Searching crystals of three elements for a target maximum zone-centre phonon frequency without LO shift

Among 12 crystals of three elements, we want one whose maximum zone-centre phonon frequency without LO shift is 633.70 cm⁻¹, within 20.00 cm⁻¹. The maximum zone-centre phonon frequency without LO shift is calculated for each candidate in turn, with r2SCAN in VASP 6.6.1.

Earlier calculations give the following volume per atom for each candidate.

| candidate | volume per atom (Å³) |
|---|---|
| Al3InSb4 (I-42m) | 30.825 |
| ThPtSn (half-Heusler) | 26.180 |
| AlIn2Sb3 (I-4m2) | 33.200 |
| Rh3Si2Se2 (R-3m) | 16.159 |
| GaInAs2 (P-4m2) | 25.536 |
| NbGe2B (P3m1) | 17.170 |
| Sr2SiO4 (I4/mmm) | 12.049 |
| Sr4Sb2O (I4/mmm) | 30.784 |
| HfSnS4 (Imma) | 23.423 |
| Pb3Se2S (P-3m1) | 28.512 |
| TiTaC2 (Pmmn) | 10.689 |
| Ga3Sb2As (I-4m2) | 26.746 |

Within crystals of three elements, the maximum zone-centre phonon frequency without LO shift is mostly lower when the volume per atom is larger, based on earlier results. We lean on that here.

Starting with HfSnS4, we get a maximum zone-centre phonon frequency without LO shift of 338.87 cm⁻¹. Below target, so on to TiTaC2, where the volume per atom is smaller (10.689 Å³). It gives 670.05 cm⁻¹. The straight line through the two most recent results hits the target at about 12.087 Å³ in volume per atom. Nearest remaining is Sr2SiO4, at 12.049 Å³, giving 621.50 cm⁻¹. This is the crystal we were looking for, so the search stops after three runs.